**Finding the strain along [001] under uniaxial stress that gives CoNiSi4 (P4/mmm) a chosen volume per atom**

The target is a volume per atom of 12.662 Å³ for CoNiSi4 (P4/mmm), with a tolerance of 0.005 Å³. Runs with PET-MAD-S 1.6 in UPET are made at different values of the strain along [001] under uniaxial stress until it is met. Runs can be carried out at -1, -0.5, 0, +0.5 and +1 %, and at no other setting.

At 0 %, the first calculation gives 12.646 Å³.

So far the value is too low. The relevant fact is that stretching a crystal usually gives it more volume. Accordingly, +1 % is tried next. Its result is 12.685 Å³.

Fitting a straight line through the last two runs suggests about +0.41 %. At +0.5 %, the nearest available setting, the value is 12.662 Å³.

With this value the target is reached within the tolerance. The search is complete.